### A screen of crystals of three elements for a chosen effective electron mass

Among 11 crystals of three elements, the workflow searches for one with an effective electron mass of 0.324 mₑ within 0.030 mₑ. The effective electron mass is obtained from LDA calculations in VASP, one candidate at a time. The calculations start from structures that were relaxed earlier with r2SCAN.

The following table gives the band gap of the candidates, as obtained in earlier calculations.

| candidate | band gap (eV) |
|---|---|
| KNaBr2 (P-3m1) | 3.808 |
| ScGa5N6 (P3m1) | 2.067 |
| ZrHf3O8 (P1) | 3.741 |
| SiGeO4 (Fmmm) | 4.023 |
| BiBrO (Pnma) | 2.586 |
| HfSiO4 (P6_3mc) | 4.707 |
| AlGa4As5 (R3m) | 0.472 |
| Al2Ge2O7 (C2/c) | 3.568 |
| Li2PbF6 (P321) | 3.376 |
| Si2GeN4 (R3m) | 2.509 |
| LiBiO3 (R-3) | 1.268 |

In earlier results for crystals of three elements, the effective electron mass mostly rises with the band gap, so that a larger band gap goes with a larger effective electron mass. The candidates are chosen accordingly. The first candidate is HfSiO4, with a calculated effective electron mass of 0.646 mₑ. Because the value is too high, the search turns to Al2Ge2O7, which has a smaller band gap (3.568 eV). The calculation gives 0.390 mₑ. The last two results, joined by a straight line, meet the target at a band gap of about 3.274 eV. Of the remaining crystals, Li2PbF6 (3.376 eV) is closest. It gives 0.884 mₑ. Contrary to the rule of thumb, Li2PbF6 lies further from the target than the previous candidate. This shows that the band gap is not the only factor, and the search goes on. To bring the value down, the next candidate should have a smaller band gap. The choice is LiBiO3, at 1.268 eV, which gives 0.353 mₑ. With this result inside the tolerance, the crystal is identified, and the workflow stops after four runs.